We are looking for a crystal among 10 crystals that contain tin with a band gap of 0.98 eV, give or take 0.07 eV. Each candidate is calculated in turn with PBE in VASP 6.6.1. The table below gives the mean atomic mass of each candidate, which is known beforehand.

```
candidate	mean atomic mass (u)
Si7SnC8 (Cm)	25.7
MnAuSn (half-Heusler)	123.5
Ba3SrSn4O12 (P-42m)	58.3
GeSnC14 (P-4m2)	22.5
SnS2 (Pbcn)	60.9
Cs2Sn2Br3Cl3 (Pmmm)	84.9
Ni2CuSn (P3m1)	74.9
GeSn4Te4S (R3m)	109.0
InCuAgSn (Pm)	101.2
CsRbSnBrCl5 (Imm2)	66.0
```

In earlier results for crystals that contain tin, the crystals with a smaller band gap were mostly the ones with a higher mean atomic mass, so we use the mean atomic mass to guide the search.

The first candidate, Si7SnC8, gives 1.61 eV.

To bring the value down, we choose a crystal with a higher mean atomic mass, namely Ba3SrSn4O12 (58.3 u). The result is 0.98 eV.

This crystal meets the target of 0.98 eV within the tolerance, and the search ends.